**Setting isotropic strain to reach a given band gap in KTaO3 (cubic perovskite)**

The isotropic strain giving KTaO3 (cubic perovskite) a band gap of 2.18 eV (within 0.03 eV) is sought. Each run uses r2SCAN in the unnamed plane-wave code. Runs are available only at -1.22, 0, +0.52, +1.29 and +5.4 %.

At 0 %: 2.63 eV. To see which way to go from a value that is too high, run at -1.22 %. It gives 2.72 eV. Estimate by straight line: +6.10 %. Next run at +5.4 %: 2.19 eV. This is within the tolerance around the target of 2.18 eV, so the search ends here after three runs.